This section describes a search for the share of Cs replaced by K that brings the volume per atom of CsF (rock salt) to 25.13 Å³, within a tolerance of 0.50 Å³. All runs used r2SCAN in VASP. The setting can take only the values 0, 12.5, 50, 75 and 100 %, and no other values were available for the calculations.

At 100 %, the first calculation yields 18.78 Å³. Because the first run was made at an extreme setting and its value came out too low, the search can move in one direction only. With 75 %, the result is 21.49 Å³. A straight line through the last two runs reaches the target at about 41 %. The nearest available setting is 50 %, which gives 23.71 Å³. The last step helped but was not large enough. A run further on, at 12.5 %, gives 26.20 Å³. Settings 12.5 % and 50 % are adjacent, and their results enclose the target of 25.13 Å³. Neither is close enough, however. The best available choice is 12.5 %, which gives 26.20 Å³. Drawing a straight line between the two results, one would expect the target near 29 %.